# Candidates for a given substitution energy from point defects in crystals that contain boron

This search covers 11 point defects in crystals that contain boron. The target is a substitution energy of −1.2 eV, within 0.2 eV. PBEsol calculations in Quantum ESPRESSO 7.5 are run for one candidate at a time. The candidates and their changes in volume per atom, known from earlier calculations, are shown in the table below.

```
candidate   crystal structure                                                                defect  change in volume (%)
NbB2                   P6/mmm  Ta-doped, +1.2% biaxial strain in the (0001) plane, cell of 24 atoms                −0.032
RhBO3                    R-3c                                            Ru-doped, cell of 40 atoms                 0.165
YB2                    P6/mmm                                            Zr-doped, cell of 24 atoms                −2.059
BPS4                      I-4                                            Ge-doped, cell of 30 atoms                 5.780
Li3Zr2Ir3B                R3m                                             C-doped, cell of 36 atoms                −0.515
BaLaCuBO5                P4bm                                            In-doped, cell of 36 atoms                 2.847
HfB2                   P6/mmm                                             W-doped, cell of 24 atoms                −1.779
AlBP2                   P-4m2                                            Hg-doped, cell of 32 atoms                 0.468
TaB2                   P6/mmm                                            Pb-doped, cell of 24 atoms                 5.541
Ti4BS2N                 P-3m1                                            As-doped, cell of 32 atoms                 4.636
VB2                    P6/mmm                                             P-doped, cell of 24 atoms                 4.032
```

Earlier results for point defects in crystals that contain boron show that those with a larger change in volume per atom mostly have a higher substitution energy. This trend guides the choice of candidates.

1. Candidate one is C-doped Li3Zr2Ir3B. Its calculated substitution energy is 0.9 eV.
2. The value is above the target. The next candidate needs a smaller change in volume per atom. Zr-doped YB2 has −2.059 % and gives −1.1 eV.

The tolerance is met by this crystal. The search took two runs in total.